Thickness of a film with (100) faces and the work function of NbPSe (Immm)

Task: find the thickness of a film with (100) faces at which NbPSe (Immm) has a work function of 4.98 eV (tolerance 0.02 eV). Method: PBE, in CP2K 2026.2. Structural relaxation was done separately, with PBEsol. Given: calculations can be carried out at 3.4, 5.1, 6.9 and 8.6 Å and at no intermediate or further setting.

At 3.4 Å, the first run gives 4.40 eV. Since the first run already sat at an end of the range and came out too low, every remaining candidate lies on one side of it. Next: 5.1 Å. Result: 4.64 eV. Not yet at the target, though moving toward it. Run at 6.9 Å: 4.91 eV. The last step went the right way but not far enough, so 8.6 Å, further on, is next. It gives 4.97 eV. This is within the tolerance, and the search ends.